A wanted elastic constant C11 among crystals that contain titanium

Among 10 crystals that contain titanium, I want one whose elastic constant C11 is 535.37 GPa, within 10.00 GPa. I run PBEsol in the unnamed plane-wave code, one candidate after another. I start from the formation energies calculated earlier for each candidate.

```
candidate	formation energy (eV/atom)
Ti2CoCuSb2 (R3m)	-0.3638
TiTaAlMo (P4mm)	-0.2780
Ti5Cu3 (P4/mmm)	-0.1027
HfTiN2 (R3m)	-1.5215
Ti3NbN4 (Pm-3m)	-1.7324
TiCuAg2 (P3m1)	0.0773
Ti4Al5Ag (P4/mmm)	-0.3615
TiWGe2 (P4mm)	-0.2363
TiV2C2 (R-3m)	-0.7004
Ti2Ta3 (I4/mmm)	0.0899
```

For crystals that contain titanium, I know from earlier results that the elastic constant C11 is mostly lower when the formation energy is higher. I pick candidates accordingly.

Starting with TiWGe2: 262.25 GPa. Too low a result was obtained, and the next candidate, HfTiN2, was picked for its lower formation energy of -1.5215 eV/atom. Its result is 324.78 GPa. Below target. The next choice is Ti3NbN4, with a lower formation energy of -1.7324 eV/atom, giving 715.58 GPa. I made three runs in total and found nothing. Judging by those results and the search rule, the wanted formation energy lies between -1.7324 eV/atom and -1.5215 eV/atom. I have no untried candidate there. The closest I got was 715.58 GPa, for Ti3NbN4.